I look among 10 crystals of space group I4/mcm for one with a net spin moment per atom of 1.1 μB, to within 0.1 μB. Each candidate is calculated in turn with PBE in VASP.

I collect the volume per atom of each candidate from earlier calculations in the table below.

```
candidate  volume per atom (Å³)
Lu5Ni2Bi                   23.5
V4OsSb2                    17.4
MnCr4Si3                   12.2
MnFe4B2P                    9.6
Ca5ZnNi2                   26.5
Ti5MnSb2                   17.7
Ca5Ni2Sb                   27.1
MnNi4SiB2                   9.8
Mn3GeC                     11.2
TaV4Al3                    15.1
```

In earlier results for crystals of space group I4/mcm, volumes per atom and net spin moments per atom mostly move in opposite directions, a larger volume per atom with a smaller net spin moment per atom. That guides which candidate I try. The first crystal I calculate is Ti5MnSb2, with a net spin moment per atom of 0.1 μB. That is below the target. I move to a smaller volume per atom and take MnFe4B2P (9.6 Å³), which gives 1.1 μB. This crystal meets the target of 1.1 μB, and the search is over.